## Locating the share of In replaced by Ga at which InN (zinc blende) attains a given mean nearest-neighbour distance

The task is to find the share of In replaced by Ga that brings the mean nearest-neighbour distance of InN (zinc blende) to 2.07 Å within 0.01 Å. To this end, calculations were performed with PBE+D3 in SIESTA. The runs are restricted to 0, 25, 50, 75 and 100 %, and no other settings are available.

The initial run was made at 100 % and produced 1.97 Å. The starting setting was the most extreme one available. Its value fell short of the target. Settings on the far side do not exist, so the search moved the other way. With 75 %, the value is 2.01 Å. As the last step did not go far enough, though in the right direction, the next setting was 25 %. It produced 2.07 Å. The tolerance is met, and the search is accordingly closed.